A crystal with a set effective hole mass among crystals that contain iodine

Goal: among 8 crystals that contain iodine, one with an effective hole mass of 0.75 mₑ, within 0.07 mₑ. Candidates run one by one with PBEsol in VASP. Each candidate already has a calculated band gap, listed below.

```
candidate     structure  band gap (eV)
CuAg3I4           P-43m            1.1
NaI           rock salt            3.6
AgAuHg2Te2I2     Pmc2_1            0.6
ScPbSe2I          I-4m2            0.9
RbIF2              R-3m            2.5
K2Ge2I3Br3           Cm            0.6
TaCu3As2I2           Cc            0.4
Rb4I3Br           Pm-3m            3.9
```

Earlier results for crystals that contain iodine show that those with a larger band gap mostly have a larger effective hole mass. This guides the choice.

The first candidate, Rb4I3Br, gives 1.08 mₑ. The result is too high, so NaI follows, its band gap smaller at 3.6 eV. Result 0.73 mₑ. That meets the target. The search ends with this crystal after two runs.